### Finding the pressure at which Pt2Si (I4/mmm) reaches a chosen Fermi velocity

Calculations with PBE in SIESTA 5.4.2 are used to find out which pressure brings the Fermi velocity of Pt2Si (I4/mmm) to 10.548 ×10⁵ m/s, to within 0.007 ×10⁵ m/s. Calculations can only be carried out at the following settings: 0, 2.5, 5 and 10 GPa.

The search starts at 10 GPa, where the result is 10.441 ×10⁵ m/s.

Since the first result was too low and it came from the setting at the very end of the range, the search had to move in the only direction left. This led to 2.5 GPa, which gave 10.547 ×10⁵ m/s.

This is within the tolerance of the target, so the search ends here.